The density of YS (rock salt) depends on the share of Y replaced by Pb. Runs with LDA in Quantum ESPRESSO are used to find where it comes to 8.0 g/cm³, within 0.1 g/cm³. Runs can only be done at 0, 25, 50, 75 and 100 %. Nothing in between is available.

At 0 %, the first calculation yields 5.1 g/cm³. Run 1 was at an end of the available range. The value was too low. The search continues on the one remaining side. Setting 50 % gives 6.7 g/cm³. A straight line through the two latest runs crosses the target at about 91 %. The run at 100 %, nearest to this, gives 8.0 g/cm³. This lies within the tolerance, and the search ends.

Each run described in this section is given in the table, ordered by when it was made.

```
share replaced (%)  density (g/cm³)
0                               5.1
50                              6.7
100                             8.0
```